We search 12 crystals of four elements for a longitudinal speed of sound of 2.00 km/s, within 0.20 km/s, with one r2SCAN calculation in the unnamed code per candidate. The volume per atom of each candidate, known from earlier calculations, is listed below.

<table>
<tr><th>candidate</th><th>structure</th><th>volume per atom (Å³)</th></tr>
<tr><td>YSc2InAs4</td><td>I4/mmm</td><td>22.5</td></tr>
<tr><td>TiAl2W3C2</td><td>P3m1</td><td>13.2</td></tr>
<tr><td>SrMnWO6</td><td>P312</td><td>13.3</td></tr>
<tr><td>AlInBSb3</td><td>Imm2</td><td>27.2</td></tr>
<tr><td>TiV2MoN4</td><td>P3m1</td><td>9.2</td></tr>
<tr><td>ZnHg2TeS2</td><td>Imm2</td><td>26.6</td></tr>
<tr><td>Cs2PtI2Cl2</td><td>Cmmm</td><td>41.8</td></tr>
<tr><td>Cs2InBiBr6</td><td>Fm-3m</td><td>41.2</td></tr>
<tr><td>Al5Ga3As4P4</td><td>Cm</td><td>22.1</td></tr>
<tr><td>Lu2VAsO8</td><td>I-4m2</td><td>12.7</td></tr>
<tr><td>Y3ScPt4Bi4</td><td>P-43m</td><td>24.5</td></tr>
<tr><td>Ta3Mo3C5N</td><td>P2</td><td>10.8</td></tr>
</table>

The choice uses the trend found earlier for crystals of four elements: a larger volume per atom mostly comes with a lower longitudinal speed of sound.

The first candidate, SrMnWO6, gives 5.49 km/s. Since the result is too high, we turn to a larger volume per atom and take AlInBSb3 (27.2 Å³). It gives 4.43 km/s. This is too high, so a crystal with a larger volume per atom follows: Cs2InBiBr6 (41.2 Å³), which gives 2.44 km/s. A larger volume per atom should lower the result, so Cs2PtI2Cl2 (41.8 Å³) is calculated next, giving 2.00 km/s. This is the crystal sought, and the search ends.